# Identifying a crystal with the required band gap from among crystals of space group P2_1/c

We require a crystal, from 9 crystals of space group P2_1/c, whose band gap is 2.860 eV (tolerance 0.100 eV). Each candidate is calculated in turn with VASP 6.6.1 at the MS2 level. Structural relaxation was carried out separately, with r2SCAN, prior to these calculations.

For guidance, the mean atomic mass of each candidate, already known, is tabulated below.

| candidate | mean atomic mass (u) |
|---|---|
| TaNO | 70 |
| NaSb | 72 |
| SrBiO3 | 69 |
| TaSN | 76 |
| TaSeN | 91 |
| CaBiO3 | 59 |
| SiPb2Se4 | 108 |
| YTaO4 | 56 |
| ScTaO4 | 48 |

The selection draws on earlier results for crystals of space group P2_1/c, in which a higher mean atomic mass has mostly been accompanied by a smaller band gap.

The first calculation, for CaBiO3, yields 0.832 eV. This is below the target, so a crystal with a lower mean atomic mass was chosen next: ScTaO4, whose mean atomic mass is 48 u. It gives 2.816 eV. This is the crystal sought, and the search ends after two runs.